The aim is to find, among 14 crystals of space group Pmn2_1, one with a minimum direct gap of 2.862 eV (tolerance 0.100 eV). Candidates are calculated one by one using LDA in GPAW 26.7.0. The crystal structures had been relaxed beforehand with PBEsol, not with the method used for these calculations.

Each candidate's mean atomic mass, known in advance, is as follows.

```
candidate  mean atomic mass (u)
Zn2TeSe                   84.33
AgSbF4                    50.94
SiGeO4                    27.45
AgBiF4                    65.47
GaAlAs2                   61.64
CdTeO4                    50.67
AlGaO3                    28.94
Li2AlGaO4                 21.82
LiSbBr2F2                 54.42
Al2SeS                    41.25
Ga2SeS                    62.62
AlHO2                     15.00
In2SeS                    85.17
Li3SbO4                   25.82
```

The choice was guided by earlier results for crystals of space group Pmn2_1: where the mean atomic mass is higher, the minimum direct gap is mostly smaller.

1. The search begins with In2SeS, whose minimum direct gap comes out at 1.219 eV.
2. As the result falls short of the target, the next candidate has a lower mean atomic mass. GaAlAs2 (61.64 u) yields 1.008 eV.
3. GaAlAs2 did not follow the expected tendency and moved away from the target, so mean atomic mass is only a partial guide. Further candidates follow. As the result falls short of the target, the next candidate has a lower mean atomic mass. SiGeO4 (27.45 u) yields 2.855 eV.

This crystal is therefore the one sought, and the search ends here.